The question is which thickness of a film with (110) faces brings the minimum direct gap of NaC (I4_1/acd) to 3.127 eV, within 0.040 eV. Each run uses PBEsol in VASP. Available settings for runs: 4.8, 7.1, 9.5 and 11.9 Å, and none in between.

Run one: 7.1 Å, with 3.340 eV.
The value exceeds the target, and the right direction is not yet clear. At 4.8 Å, the result is 3.829 eV.
The value moved away from the target, so the search turns to 9.5 Å: 3.271 eV.
Going further in the same direction, to 11.9 Å, gives 3.105 eV.
The result lies within tolerance, and the search is complete after four runs.